### Searching crystals that contain hafnium for a target volume per atom

Among 11 crystals that contain hafnium, one with a volume per atom of 16.56 Å³ (tolerance 0.30 Å³) is sought. Each candidate is calculated in turn with PBE in CP2K. Known mean atomic mass of each candidate:

```
candidate,structure,mean atomic mass (u)
Hf2Cu,I4/mmm,140.2
Hf3SnC4,P-43m,87.8
HfSb,CsCl type,150.1
HfTi2V2Si3,Pm,57.5
HfSiGe2O8,Pm,40.0
Ba2CaHf3O9,Amm2,66.3
HfSi3Ge2C2,P3m1,54.0
HfTi3O8,P-4m2,37.5
Hf3AlN,Cmcm,115.3
HfTi3O8,Immm,37.5
Hf3Ru3BiAs2,P3,133.1
```

Among crystals that contain hafnium, a higher mean atomic mass has mostly gone with a larger volume per atom in earlier results, and the choice follows this.

For HfTi3O8 (Immm), tried first, the volume per atom comes out at 11.16 Å³.

Below the target, so a higher mean atomic mass is needed: Hf3SnC4, at 87.8 u, gives 16.21 Å³.

Too low. Next is Hf3AlN, whose mean atomic mass is higher (115.3 u). Result: 16.77 Å³.

The result meets 16.56 Å³ within the tolerance, and this crystal is the one looked for.